## Search for a given effective electron mass among crystals of three elements

Among 11 crystals of three elements, one is sought whose effective electron mass equals 0.47 mₑ, to within 0.02 mₑ. Candidates are calculated one after another with LDA, using PySCF. The atomic positions and cell shapes were taken from earlier relaxations carried out with r2SCAN+D3(BJ).

The band gaps of the candidates are known from previous calculations and are given below.

```
candidate	structure	band gap (eV)
Sb2Te2Se	R3m	0.34
WMoSe4	Pmma	0.83
WMoSe4	P-6m2	0.85
HfSnCl8	P2	2.17
Sn3Se4S2	P-3m1	0.49
WSeS	P6_3mc	0.90
BiSbS3	Cm	0.68
Sn3Se2S4	P-1	0.88
W4Se5S3	P3m1	0.68
Pt4SeS7	P3m1	0.36
As3PS6	Pm	0.47
```

Earlier results for crystals of three elements show that those with a larger band gap mostly have a larger effective electron mass, and this tendency guides the choice of candidates.

For Sb2Te2Se, the first candidate, the effective electron mass is found to be 0.10 mₑ. Because this value is below the target, the next calculation concerns BiSbS3, whose band gap is larger, at 0.68 eV. It returns 0.24 mₑ. As the result is too low, Sn3Se2S4 is chosen next, its band gap of 0.88 eV being larger. It produces 0.35 mₑ. A straight line through the last two results places the target at a band gap of about 1.10 eV. Among the remaining candidates, WSeS comes nearest, with 0.90 eV, and gives 0.48 mₑ. The value lies within the tolerance of the target, and the crystal sought has been identified after four runs.